# Finding the share of O replaced by Se that gives a target distance to the site's neighbours for LuVO4 (I4_1/a)

The aim is the share of O replaced by Se at which LuVO4 (I4_1/a) has a distance to the site's neighbours of 2.27 Å (tolerance 0.01 Å). Runs were done with r2SCAN in the unnamed plane-wave code. There are no runs outside 0, 3.12, 6.25 and 12.5 %, so intermediate settings cannot be checked.

Starting at 6.25 % gives 2.25 Å. Too low. With a single point the direction is unknown, so a second run at 0 %: 1.72 Å. Reversing direction to 12.5 % gives 2.27 Å. The target was 2.27 Å, and this result is within the tolerance, which ends the search.